**Picking out one of the crystals of three elements by its elastic constant C11**

Our goal is an elastic constant C11 of 85 GPa, within 10 GPa, among 15 crystals of three elements. We compute the elastic constant C11 of one candidate after another with PET-OMat-S in UPET. We already know the mean nearest-neighbour distance of each candidate from previous calculations. The values are as follows.

\begin{tabular}{lr}
\hline
candidate & mean nearest-neighbour distance (Å) \\
\hline
Ga3SbAs2 (I-4m2) & 2.5410 \\
Zr4VN5 (R-3m) & 2.2413 \\
ScAuC (P6\_3mc) & 2.3098 \\
Co2IrRu (P4/mmm) & 2.5850 \\
GaCu2Au (Heusler) & 2.6514 \\
InAuPd2 (P3m1) & 2.7828 \\
TaNbRh6 (P4/mmm) & 2.7516 \\
BaSnS2 (R-3m) & 3.0558 \\
ScInAg2 (Heusler) & 2.9430 \\
GaIn5N6 (P31m) & 2.0931 \\
Ta4NbC5 (R-3m) & 2.2328 \\
Mn6GaBi (P-6m2) & 2.5463 \\
CdAu2Sn (F-43m) & 3.0200 \\
CuAuI2 (P3m1) & 2.6570 \\
Co3Ni3Pt (R3m) & 2.4886 \\
\hline
\end{tabular}

Earlier results for crystals of three elements show that those with a larger mean nearest-neighbour distance mostly have a lower elastic constant C11. We use this to guide the choice.

1. For GaCu2Au, our first candidate, the elastic constant C11 is 115 GPa.
2. The value is too high. Next comes TaNbRh6, whose mean nearest-neighbour distance of 2.7516 Å is larger, and it gives 380 GPa.
3. The result for TaNbRh6 moves away from the target, against the rule of thumb, so the mean nearest-neighbour distance does not decide everything. Since the value lies above the target, we move to a larger mean nearest-neighbour distance and take BaSnS2, at 3.0558 Å. It yields 73 GPa.
4. We fit a straight line to the last two results and read off a mean nearest-neighbour distance of about 3.0439 Å. Next is CdAu2Sn, whose mean nearest-neighbour distance of 3.0200 Å is closest. It gives 62 GPa.
5. Against the rule of thumb, CdAu2Sn leaves us further from the target, which shows the limits of the mean nearest-neighbour distance as a guide. Since the value lies below the target, we move to a smaller mean nearest-neighbour distance and take ScInAg2, at 2.9430 Å. It yields 92 GPa.

So this is the crystal we want. The search takes five runs in total.